For PtS2 (CdI2 type), the biaxial strain in the (0001) plane is varied until the strain normal to the plane equals -2.1 % within 0.3 %. All runs use LDA in SIESTA. The available settings are limited to -1.6, -0.8, +0.8 and +1.6 %.

The search begins at -1.6 %, which gives 3.5 %. The value so far is too high. Since a crystal that is stretched in a plane usually gets thinner across it, -0.8 % was run next. It gave 1.4 %. A straight line through the two latest results meets the target at about +0.53 %. The setting +0.8 % is taken as nearest and gives -1.1 %. A linear estimate from the last two runs puts the target near +1.44 %. The closest setting available is +1.6 %, which gives -2.2 %. The target of -2.1 % is met within the tolerance. The search is complete after four runs.